The hunt for a set minimum direct gap among crystals that contain magnesium

Which of 8 crystals that contain magnesium has a minimum direct gap of 0.39 eV, within 0.07 eV? Calculations with LDA (VWN) in FLEUR MaX-R8.1, one candidate at a time, can find out. These values rest on structures that had already been relaxed with a different method, PBEsol.

The table below lists the mean atomic mass of each candidate, known beforehand.

```
candidate	structure	mean atomic mass (u)
MgBeSe2	R-3m	47.81
Mg3ZnO4	P3m1	25.29
MgCdSe2	R-3m	73.66
Mg2CdO3	Immm	34.84
KMgBi	P4/nmm	90.79
Mg3ZnO4	P4/mmm	25.29
MgZn5S6	P3m1	45.30
MgZnTe2	R3m	86.22
```

Guided by earlier results for crystals that contain magnesium, the search relies on the finding that those with a higher mean atomic mass mostly show a smaller minimum direct gap.

The first candidate is MgCdSe2, and its minimum direct gap comes out as 0.65 eV. Since the value is above the target, MgZnTe2 follows, its mean atomic mass of 86.22 u being higher. It returns 1.18 eV. The rule of thumb fails for MgZnTe2, whose result moves away from the target. Something besides mean atomic mass matters, so more candidates follow. Since the value is above the target, KMgBi follows, its mean atomic mass of 90.79 u being higher. It returns 0.39 eV. This is the crystal the search was looking for, found after three runs.